# A target band gap among crystals with the zinc-blende structure

The question here is which of 10 crystals with the zinc-blende structure has a band gap of 3.84 eV, within 0.10 eV. We calculate the band gap for one candidate at a time, using PBE in GPAW 26.7.0. All structures used here were first relaxed with LDA. The table below lists the mean atomic mass of each candidate, which is already known.

| candidate | mean atomic mass (u) |
|---|---|
| ZnS | 48.72 |
| ZrN | 52.62 |
| InSb | 118.29 |
| InP | 72.90 |
| CdO | 64.20 |
| BiSb | 165.37 |
| MgO | 20.15 |
| CdSe | 95.69 |
| GaP | 50.35 |
| GaN | 41.87 |

In crystals with the zinc-blende structure, as earlier results show, the band gap mostly decreases as the mean atomic mass becomes higher. This served as our guide in the search.

Our first candidate, InSb, gives a band gap of 0.00 eV.

Since the value is too low, the next choice is GaN, with a lower mean atomic mass of 41.87 u. Its result is 2.00 eV.

The last result falls short, so we go to MgO, where the mean atomic mass is lower (20.15 u). The calculation gives 3.82 eV.

Since this crystal meets the target, we stop here.